## Finding the share of Al replaced by Ga at which Al3InO6 (R3) reaches the wanted Young's modulus

My goal was a Young's modulus of 193.74 GPa for Al3InO6 (R3), within 4.00 GPa, by adjusting the share of Al replaced by Ga. I did the calculations in SevenNet 0.13.0 at the SevenNet-l3i5 level. I can't choose the setting freely. The runs can be done at 0, 33.3, 66.7 and 100 % and at no other values.

The first calculation was at 66.7 %. It came out at 212.91 GPa.

The value was above the target. Since a single run doesn't show the direction, I made a second one at 100 %, which gave 193.42 GPa.

This is close enough to 193.74 GPa, and the search ended with that run.